### A target effective electron mass and where to find it among crystals of three elements

We want a crystal with an effective electron mass of 0.37 mₑ, give or take 0.02 mₑ, from a set of 10 crystals of three elements. Each candidate gets its own RPBE calculation in SIESTA 5.4.2. The structures come from an earlier relaxation with PBEsol.

Here is the band gap of each candidate, from earlier calculations.

| candidate | structure | band gap (eV) |
|---|---|---|
| ScBiO3 | R3c | 3.2 |
| Si3GeO8 | P3 | 5.0 |
| In3BiO6 | R3 | 1.9 |
| GaCuO2 | P6_3/mmc | 1.1 |
| SrSnO3 | Pnma | 2.0 |
| Na6S5O | P31m | 1.0 |
| Si2Ge3Sn | I-4m2 | 0.4 |
| Si3GeO8 | Immm | 3.8 |
| Sc3InO6 | Cm | 3.6 |
| SiGe3O8 | Immm | 2.2 |

We can use a trend seen before in crystals of three elements: a larger band gap mostly comes with a larger effective electron mass. It points to the next candidate.

For Si2Ge3Sn, the first candidate, the calculation gives 0.15 mₑ. The result is too low. We move to Na6S5O, whose band gap is larger at 1.0 eV, and get 0.37 mₑ. This crystal meets the target, and we stop.